The question is which of 9 crystals of space group P3m1 has an elastic constant C33 of 389.15 GPa, within 10.00 GPa. The elastic constant C33 is calculated with MACE-MPA-0 in MACE 0.3.16, one candidate at a time.

From earlier calculations, the mean nearest-neighbour distance of each candidate is already known:

| candidate | mean nearest-neighbour distance (Å) |
|---|---|
| NiPdGe | 2.43 |
| ZrHgCO | 2.07 |
| Mg3Cd5O8 | 2.09 |
| Si2GeC3 | 1.91 |
| Si3Ge | 2.39 |
| ZrTaNbO6 | 2.14 |
| Zn5Hg3S8 | 2.40 |
| Zn5CdSeS5 | 2.38 |
| Si2PbC3 | 1.96 |

For crystals of space group P3m1, earlier results suggest that a larger mean nearest-neighbour distance usually comes with a lower elastic constant C33, so the choice follows that trend.

A first run on NiPdGe yields 110.86 GPa.

That is too low, so a crystal with a smaller mean nearest-neighbour distance comes next: Si2PbC3, whose mean nearest-neighbour distance is 1.96 Å. It gives 393.47 GPa.

It falls within the tolerance, so the crystal has been found.